**Finding the share of P replaced by As that gives MoP2 (C2/m) its wanted density**

At which share of P replaced by As does the density of MoP2 (C2/m) reach 8.16 g/cm³, within 0.10 g/cm³? Calculations with PBEsol in GPAW answer this. Only the settings 0, 25, 50, 75 and 100 % are available for a run, and the search stays within them.

Starting at 50 %, we find 7.23 g/cm³.
This is too low, and a single run does not show which way to go. A second run at 25 % gives 6.67 g/cm³.
The last two runs, joined by a straight line, point to about 92 %. At 100 %, the nearest available setting, we find 8.20 g/cm³.
The result falls within the tolerance, which completes the search.